Among 11 crystals of space group Cmmm, a crystal with a longitudinal speed of sound of 5.777 km/s (tolerance 0.100 km/s) is sought. Each candidate is calculated separately with MACE-MPA-0 in MACE.

The candidates and their mean nearest-neighbour distance, as obtained in earlier calculations:

| candidate | mean nearest-neighbour distance (Å) |
|---|---|
| SnPb5Se2S4 | 2.99 |
| TaMo | 2.75 |
| ScNi2Pt3 | 2.59 |
| HfTaNb2C4 | 2.25 |
| NbReW | 2.71 |
| Hf2TiNbO8 | 2.04 |
| MnFe2Ni5 | 2.51 |
| LuWO4 | 2.03 |
| Ti3NbN4 | 2.12 |
| ScNiPt4 | 2.62 |
| MnFe3Co2 | 2.46 |

Earlier results for crystals of space group Cmmm show that those with a larger mean nearest-neighbour distance mostly have a lower longitudinal speed of sound. This guides the choice of candidates.

Starting with ScNiPt4, the calculation yields a longitudinal speed of sound of 4.203 km/s. Since the value falls short of the target, the search moves to a smaller mean nearest-neighbour distance. HfTaNb2C4, at 2.25 Å, gives 7.541 km/s. Joining the last two results by a straight line gives a mean nearest-neighbour distance of about 2.45 Å for the target. The closest candidate left is MnFe3Co2, at 2.46 Å, which yields 5.824 km/s. The result agrees with the target of 5.777 km/s within the tolerance. This crystal is therefore the one sought, found after three runs.